A minimum direct gap of 0.64 eV, within 0.10 eV, was sought among 10 crystals that contain cadmium by calculating one candidate at a time with HSE06 in VASP. The structures used had been relaxed beforehand with PBEsol. For all candidates, the mean atomic mass is known in advance, as listed below.

| candidate | mean atomic mass (u) |
|---|---|
| ZnCdSe2 (Cm) | 83.93 |
| CdHg2S3 (Cm) | 101.63 |
| Mg4CdS5 (I-4m2) | 36.99 |
| Cd5HgTeSe5 (P3m1) | 107.09 |
| Mg2CdHgTe4 (Cm) | 109.00 |
| CdSnSbP (R3m) | 95.96 |
| Cd2MoSiO7 (Cm) | 41.90 |
| Cd4TeS3 (P3m1) | 84.18 |
| TiCdSb2S6 (R3) | 59.62 |
| LiCdCl3 (cubic perovskite) | 45.14 |

The selection was guided by earlier results for crystals that contain cadmium, in which a higher mean atomic mass is mostly accompanied by a smaller minimum direct gap.

A value of 1.55 eV was obtained for the first candidate, TiCdSb2S6. As the value exceeded the target, ZnCdSe2, whose mean atomic mass is higher at 83.93 u, was calculated next and gave 1.98 eV. The calculation for ZnCdSe2 contradicted the rule of thumb by moving away from the target. Other factors besides the mean atomic mass are therefore involved, and the search was continued. A crystal with a higher mean atomic mass was needed after this high value, and Cd5HgTeSe5, at 107.09 u, was calculated, giving 0.60 eV. The result matches the target of 0.64 eV, and the search among the crystals was ended.